### Crystals of four elements: screening by Debye temperature

The Debye temperature of 10 crystals of four elements is calculated one by one with BEEF-vdW in VASP 6.6.1 until one comes to 282 K within 20 K.

Known volume per atom of the candidates, from earlier calculations:

```
candidate    structure  volume per atom (Å³)
NbAlPb2O6        Fm-3m                12.481
Ca2NbAlO6        Fm-3m                11.646
Ca6SiGeO2       P4/mmm                21.404
Al2CuAgTe4         I-4                30.377
MgSnPbS3          P3m1                23.823
Ti4Pd3PtGe4      P-43m                17.919
AgHgSCl           Pmma                28.029
TiZn2GeO6           R3                10.354
MgSnPbTe3         P3m1                32.620
BaYSe2F         P4/mmm                27.970
```

In earlier results for crystals of four elements, those whose volume per atom is larger mostly have a lower Debye temperature. The selection follows this rule, restricted to crystals of four elements.

Ca6SiGeO2 comes first and gives 485 K. Too high: the search moves to a larger volume per atom, choosing AgHgSCl (28.029 Å³). The result is 104 K. Linear estimate: a volume per atom of about 24.934 Å³. The nearest remaining candidate, MgSnPbS3 (23.823 Å³), gives 276 K. The value lies within the tolerance, so this crystal is the answer to the search.